**The minimum direct gap of ZrZnAl2N4 (Pm) as a function of pressure**

To pin down the pressure at which ZrZnAl2N4 (Pm) had a minimum direct gap of 2.73 eV, within 0.01 eV, a series of PBEsol runs was made in SIESTA 5.4.2. Only a fixed set of settings was available for the simulations: 0, 3, 6 and 9 GPa.

The search began at 0 GPa, which gave 2.61 eV.

Since the first run, at one end of the settings, had landed too low, the remaining candidates all lay on one side of it. The calculation at 6 GPa followed and returned 2.73 eV.

That was close enough to 2.73 eV, and the search ended after two runs.